**On the share of S replaced by Se required for a given maximum atomic spin moment of MnPtS4 (single layer)**

The question considered here is which share of S replaced by Se gives MnPtS4 (single layer) a maximum atomic spin moment of 3.50 μB, to within 0.01 μB. It is answered with HSEsol calculations carried out in VASP 6.6.1. Relaxation of the crystal structures was carried out in advance with PBE. The set of settings at which calculations were possible is limited to 0, 25, 50 and 75 %.

The first calculation, at 0 %, gives 3.46 μB. A value that is too low at an extreme setting leaves only one direction open. Accordingly, 25 % was examined next, and it gave 3.50 μB. Since this agrees with the target of 3.50 μB to within the tolerance, the search concludes after two runs.